Question: at which strain along [11-20] under uniaxial stress does the volume per atom of Zr3Fe4Sb2 (P-62m) reach 17.306 Å³, within 0.020 Å³? Calculations with PBE in CP2K are used to find out. The available settings are 0, +1.5, +3 and +4.5 %, and no others can be run.

Run 1, at 0 %, yields 17.116 Å³.

Stretching a crystal usually gives it more volume. With the value too low, that points to +3 % as the next setting. Result: 17.318 Å³.

Target reached, and the search ends after two runs.